From 12 crystals of two elements, find one with a density of 4.632 g/cm³, to within 0.300 g/cm³. Candidates are calculated singly with PBE in GPAW.

The mean atomic mass of each candidate is already known:

| candidate | mean atomic mass (u) |
|---|---|
| RhRu2 (C2/c) | 102 |
| Ga4Ni (I4/mmm) | 68 |
| SnTe (R3m) | 123 |
| LaAl4 (I4/mmm) | 49 |
| SeO2 (P4_2/mnm) | 37 |
| ZrPd5 (F-43m) | 104 |
| SnSe (NiAs type) | 99 |
| Al7Cu (Cmmm) | 32 |
| InPb (CsCl type) | 161 |
| PbSe (zinc blende) | 143 |
| CdP2 (P4_32_12) | 58 |
| MgTe (rock salt) | 76 |

For crystals of two elements, earlier results suggest that a higher mean atomic mass mostly comes with a higher density. The candidates are picked with this in mind.

The search begins with Al7Cu, which gives 3.300 g/cm³.

To bring the value up, LaAl4 is taken next, since its mean atomic mass is higher (49 u). The result is 3.839 g/cm³.

Next comes MgTe, whose mean atomic mass of 76 u is nearest to 74 u, where a straight line through the last two results reaches the target. It gives 4.745 g/cm³.

The search therefore ends here, after three runs, with the crystal that reaches 4.632 g/cm³.